We look for the share of Te replaced by I that brings the distance to the site's neighbours of InTe (sheet) to 2.9823 Å. A deviation of 0.0400 Å is allowed. The method is PBE, in VASP. We can run the calculation at 0, 5.56, 12.5 and 25 % only.

At 25 %, the first run gives 3.1224 Å.

The first run sat at an end of the range. Its value was too high. So only the settings on one side are left. We try 12.5 % next and get 3.0846 Å.

The last step helped, but more is needed. So the next run is at 5.56 %. It gives 3.0806 Å.

The last step went the right way, but not far enough. The next run is at 0 %, further on. It gives 2.8850 Å.

Settings 0 % and 5.56 % are neighbours. The target 2.9823 Å lies between their results. Neither result is close enough. 0 % comes closest, with 2.8850 Å. On a straight line between the two, the target is reached at about 2.8 %.